Target: a band gap of 0.99 eV, within 0.06 eV. Candidates: 9 crystals that contain phosphorus. Each is calculated in turn with PBE+D3 in SIESTA. All geometries come from an earlier relaxation with PBE. The mean atomic mass of each candidate is already known:

```
candidate        mean atomic mass (u)
Al5InP6 (P31m)                  36.30
Al4AsP3 (Cm)                    34.47
AlP (wurtzite)                  28.98
InB2P3 (R3)                     38.23
Al10SbAsP8 (Pm)                 35.71
InP (wurtzite)                  72.90
AlIn5P6 (P31m)                  65.58
In10SbAsP8 (Pm)                 79.63
Al2AsP (Cm)                     39.96
```

The choice is guided by earlier results for crystals that contain phosphorus: where the mean atomic mass is higher, the band gap is mostly smaller. AlP comes first. Its band gap is 1.96 eV. That is too high, so the next candidate has a higher mean atomic mass: AlIn5P6, at 65.58 u. It gives 0.98 eV. That matches 0.99 eV within the tolerance. The search stops after two runs.